For SnO2 (rutile), the shear strain between [001] and [110] is sought at which the mean nearest-neighbour distance equals 2.061 Å, with a tolerance of 0.001 Å. The values are obtained from calculations with PBEsol in Quantum ESPRESSO. Calculations can be performed only at the following settings: 0, +1.5, +3 and +4.5 %.

The starting point is 0 %, which gives 2.066 Å. A result above the target at the outermost setting leaves only one direction open for the search. The calculation proceeds to +1.5 %, which gives 2.065 Å.

The direction of the last step was correct, but its size was insufficient, so a run at +3 %, beyond the previous setting, follows. It gives 2.060 Å. With this result the target of 2.061 Å is met within the tolerance, and the search is complete.

The table that follows lists each run in the order in which it was made.

| strain (%) | mean nearest-neighbour distance (Å) |
|---|---|
| 0 | 2.066 |
| 1.5 | 2.065 |
| 3 | 2.060 |